Which biaxial strain in the (0001) plane gives Al (P6_3/mmc) a Fermi velocity of 13.69 ×10⁵ m/s? We accept results within 0.01 ×10⁵ m/s. The calculations use GPAW with r2SCAN. Only a fixed set of settings can be used. These are 0, +0.75, +1.5 and +2.25 %.

The first run, at 0 %, gives 13.57 ×10⁵ m/s. The first run used the setting at one end of the range, and its result was too low. Only settings on one side remain. The next run uses +0.75 % and gives 13.61 ×10⁵ m/s. A linear estimate puts the target at about +2.25 %. We choose the nearest setting, +2.25 %. The run gives 13.77 ×10⁵ m/s. A straight line through the last two runs reaches the target at about +1.50 %. The nearest available setting is +1.5 %. It gives 13.69 ×10⁵ m/s. This meets the target. The search is over after four runs.